### Finding a target density among crystals of space group R-3m that contain ruthenium

Starting from 12 crystals of space group R-3m that contain ruthenium, candidates were calculated one by one with PBE in Quantum ESPRESSO to find one with a density of 9.67 g/cm³, within 0.20 g/cm³. Each candidate's mean atomic mass was known beforehand, as listed here.

```
candidate	mean atomic mass (u)
Nb2AgRu3	99.5
Co2NiRuSi4	48.7
Co2PtRuSi4	65.8
Ga5Co2Ru3	77.0
CoRu4	92.6
CoPtRu2Si8	56.7
CoRu3Si8	48.9
AgRu	104.5
Hf3RuN4	86.6
CoNiRu2Si8	45.4
Al4CoNiRu2	53.5
Li3Ni3RuO8	28.4
```

In earlier results for crystals of space group R-3m that contain ruthenium, those with a higher mean atomic mass mostly also had a higher density, and this trend guided the search.

The search started from CoRu4, which gave 11.52 g/cm³. The result was above the target, and the next candidate was chosen with a lower mean atomic mass. This was Ga5Co2Ru3 (77.0 u), which gave 9.70 g/cm³. With this, the crystal matching 9.67 g/cm³ had been found, after two runs.